# Locating a wanted ionisation energy among films that contain oxygen

The task is to find which of 9 films that contain oxygen has an ionisation energy of 5.5 eV, to within 0.1 eV. Calculations with PBEsol in Quantum ESPRESSO give the ionisation energy of one candidate at a time.

For each candidate, earlier calculations already provide the mean nearest-neighbour distance. The following table summarises these values.

| candidate | crystal structure | film | mean nearest-neighbour distance (Å) |
|---|---|---|---|
| CaMgO2(10-10) | R-3m | 5.5 Å | 2.0237 |
| LaClO(100) | P4/nmm | 10.2 Å | 2.5525 |
| Al2Ga2GeO8(001) | C2/m | 15.2 Å | 1.8265 |
| GeO2(100) | rutile | 8.9 Å | 1.8545 |
| Li2GeO3(100) | Cmc2_1 | 4.8 Å | 1.7905 |
| YTaO4(001) | P2_1 | 5.3 Å | 2.0218 |
| Al2CO(11-20) | P-6m2 | 8.6 Å | 1.9353 |
| LiTaO3(11-20) | R3c | 10.3 Å | 1.8866 |
| ZrTiO4(001) | P2/c | 5.1 Å | 1.9371 |

For films that contain oxygen, earlier results link a larger mean nearest-neighbour distance to a lower ionisation energy in most cases, and the search relies on this link.

1. The search starts with Li2GeO3(100), whose ionisation energy comes out at 6.1 eV.
2. To bring the result down, the next candidate is GeO2(100), whose mean nearest-neighbour distance of 1.8545 Å is larger. It gives 8.4 eV.
3. Contrary to the rule of thumb, GeO2(100) takes the result further from the target. The mean nearest-neighbour distance evidently does not decide everything, and we continue. Since the value is too high, the search moves to LaClO(100), whose mean nearest-neighbour distance is larger at 2.5525 Å. Its result is 5.5 eV.

With this result, the search has found the crystal it looks for.